Using r2SCAN in the unnamed code, we searched for the share of Se replaced by S giving a volume per atom of 26.7 Å³ for Ga2TeSe2 (I4_1md), to within 0.2 Å³. Only the settings 0, 25, 50, 75 and 100 % were accessible to the calculations.

A first run at 50 % gave 27.6 Å³. The result exceeded the target. To find the direction, a second run followed at 25 %, which gave 28.4 Å³. Following a straight line through the previous two runs to about 78 %, we ran at the nearest setting, 75 %, and obtained 26.8 Å³. It was within the tolerance, so the search stopped there.

The runs described above are summarised below in chronological order.

| share replaced (%) | volume per atom (Å³) |
|---|---|
| 50 | 27.6 |
| 25 | 28.4 |
| 75 | 26.8 |